On the shear strain between [001] and [100] required for a given mean nearest-neighbour distance of Rb2MnTe2 (Ibam)

The aim is to find the shear strain between [001] and [100] at which the mean nearest-neighbour distance of Rb2MnTe2 (Ibam) equals 3.0741 Å, within a tolerance of 0.0010 Å. The calculations use PBEsol in GPAW. The set of settings at which calculations were possible is limited to 0, +1.5, +3 and +4.5 %.

The starting point is 0 %, for which the calculation returns 3.0938 Å. A value that is too high at an extreme setting leaves only one direction open. Accordingly, +3 % was examined next, and it gave 3.0806 Å. On a linear estimate from the last two points, the target should be reached at roughly +4.5 %. At +4.5 %, the nearest setting available, the calculation gives 3.0742 Å. The target is thus reached within the tolerance, and the search ends here.